Target: a density of 5.42 g/cm³ for Li2WO4 (spinel), within 0.01 g/cm³, reached by adjusting the biaxial strain in the (001) plane. Each run is a SevenNet-l3i5 calculation in SevenNet. Runs are restricted to the settings -2.4, -1.2, 0, +1.2 and +2.4 %.

A first run at +2.4 % gives 5.35 g/cm³. So far the result is too low. It is known that stretching a crystal usually lowers its density. The next setting was therefore +1.2 %, which gave 5.41 g/cm³. This is within the tolerance of the target, and the search ends.